Exercise: at which pressure does the density of HfWCN (R3m) reach 15.288 g/cm³, within 0.030 g/cm³? We answer this with calculations using MACE-MPA-0 in MACE. Calculations are available only at 0, 5, 10 and 15 GPa.

First, a run at 0 GPa. This gives 14.584 g/cm³. We have a value that is too low. It is known that pressure raises the density. This points to 10 GPa as the next setting. That run gives 15.070 g/cm³.

The last two runs define a straight line. On it, the target lies at roughly 14.5 GPa. The closest setting we can use is 15 GPa, which gives 15.281 g/cm³. The result lies within the tolerance. We are done after three runs.